# Finding the pressure that gives ScB2 (P6/mmm) a chosen maximum zone-centre phonon frequency without LO shift

This section describes a search for the pressure that brings the maximum zone-centre phonon frequency without LO shift of ScB2 (P6/mmm) to 766 cm⁻¹, within a tolerance of 2 cm⁻¹. All runs used PBE in GPAW 26.7.0. Only the settings 0, 1.5, 3 and 6 GPa are accessible in these calculations.

Starting at 0 GPa, we obtain 750 cm⁻¹.

Because the first run was made at an extreme setting and its value came out too low, the search can move in one direction only. With 3 GPa, the result is 766 cm⁻¹.

This is within the tolerance, so the search is complete.